Selecting one of the crystals that contain niobium by its shear modulus

PET-OMAD-S calculations in UPET are run on 15 crystals that contain niobium, one at a time, until one shows a shear modulus of 31.9 GPa within 5.0 GPa. The volume per atom of every candidate is known from earlier calculations and listed below.

| candidate | structure | volume per atom (Å³) |
|---|---|---|
| ZrTa3Nb4N8 | P3m1 | 10.6 |
| NbMoCN | P3m1 | 10.4 |
| ZrHfNbN3 | Imm2 | 11.2 |
| Ti2TaNbSi4 | Pmmm | 15.0 |
| Zr2HfNbN4 | P-6m2 | 11.3 |
| Ta3Nb3Al2 | R32 | 17.1 |
| NbAl12 | Im-3 | 16.9 |
| Nb2Fe2SbAs | P-4m2 | 16.1 |
| YNbSi2 | Pmc2_1 | 17.6 |
| Nb3V2CN4 | Immm | 9.8 |
| NbPd2 | Immm | 15.3 |
| ScTa2NbRe2 | Cm | 17.6 |
| NaNbO3 | R-3 | 12.9 |
| Hf5Nb | Cm | 21.0 |
| NbAlC2 | P-6m2 | 10.7 |

Among crystals that contain niobium, a larger volume per atom has mostly gone with a lower shear modulus in earlier results, and the search uses this.

NbPd2 is calculated first and gives 81.9 GPa.

The value is too high. Moving to a larger volume per atom, we take YNbSi2, whose volume per atom is 17.6 Å³, and obtain 75.7 GPa.

This is too high, so the next candidate has a larger volume per atom: Hf5Nb, at 21.0 Å³. It gives 28.8 GPa.

With this result, the crystal fits the target of 31.9 GPa, and no further candidates are needed. The search took three runs.